Calculations with PBE in the unnamed plane-wave code were used to find, among 8 crystals that contain indium, one whose shear modulus is 35.77 GPa, within 2.00 GPa. One candidate was calculated at a time. From earlier calculations, the following values of mean nearest-neighbour distance are available for the candidates:

```json
[
  {"candidate": "AlIn5N6 (P31m)", "mean nearest-neighbour distance (Å)": 2.06},
  {"candidate": "In2TeSe (P4/mmm)", "mean nearest-neighbour distance (Å)": 3.05},
  {"candidate": "AlGaIn2O6 (P-6m2)", "mean nearest-neighbour distance (Å)": 1.98},
  {"candidate": "MgIn3 (I4/mmm)", "mean nearest-neighbour distance (Å)": 3.26},
  {"candidate": "In2AsO5 (P-1)", "mean nearest-neighbour distance (Å)": 1.89},
  {"candidate": "Al2InAs3 (Imm2)", "mean nearest-neighbour distance (Å)": 2.50},
  {"candidate": "Al4In2As5P (Cm)", "mean nearest-neighbour distance (Å)": 2.47},
  {"candidate": "AlGa2In2P5 (I-4m2)", "mean nearest-neighbour distance (Å)": 2.45}
]
```

Among crystals that contain indium, earlier results indicate that the shear modulus is mostly lower where the mean nearest-neighbour distance is larger. This served as a guide in the search. A value of 61.57 GPa was obtained for AlIn5N6, the first candidate. Too high a result was obtained, and the next candidate, Al2InAs3, was picked for its larger mean nearest-neighbour distance of 2.50 Å. Its result is 34.48 GPa. This lies within the tolerance, and the search was stopped after two runs, with this crystal as the result.